# Searching crystals of space group Pmn2_1 for a given mean nearest-neighbour distance

Here the aim is to find, among 11 crystals of space group Pmn2_1, one with a mean nearest-neighbour distance of 2.2513 Å, within 0.0300 Å. The calculations use r2SCAN in VASP and cover one candidate at a time.

The mean atomic mass is already known for all candidates. It is given in the table below.

```
candidate,mean atomic mass (u)
Pb2SeS,131.4
PdPtSi2,89.4
LaLu2AlO6,61.2
NbMoS4,52.8
SnSiO4,35.1
GaAlN2,31.2
TiNbSe4,76.1
CdAg2SnS4,71.9
NbVO5,32.0
InCuAgSn,101.2
ScTaRu2Si2,80.7
```

For crystals of space group Pmn2_1, a higher mean atomic mass mostly goes with a larger mean nearest-neighbour distance. The search uses this as a guide.

SnSiO4 is the first candidate. Its mean nearest-neighbour distance is 1.8559 Å. This falls short of the target. The next crystal, CdAg2SnS4, has a higher mean atomic mass of 71.9 u. Its result is 2.4596 Å. A linear estimate from the last two results places the target near a mean atomic mass of 59.2 u. The closest remaining candidate is LaLu2AlO6 (61.2 u). It gives 1.9861 Å. The search ended without a match. From the results so far and the search rule, the wanted crystal should have a mean atomic mass between 61.2 u and 71.9 u. None of the untried candidates lies in that range. The closest result was that of CdAg2SnS4, with 2.4596 Å.